Goal: find the strain along [0001] under uniaxial stress that gives BaTiO3 (P6_3/mmc) a uniaxial stress of −2.483 GPa, to within 0.600 GPa. Each run is a rigid-ion Morse calculation in LAMMPS 22 Jul 2025. The search is limited to -2, -1, +1 and +2 %. Runs at other settings are not possible.

A first calculation at −2 % returns −5.805 GPa.

The current value is too low, and more stretching needs more tensile stress. We therefore try −1 % and get −2.869 GPa. That is close enough to −2.483 GPa. The search stops after two runs.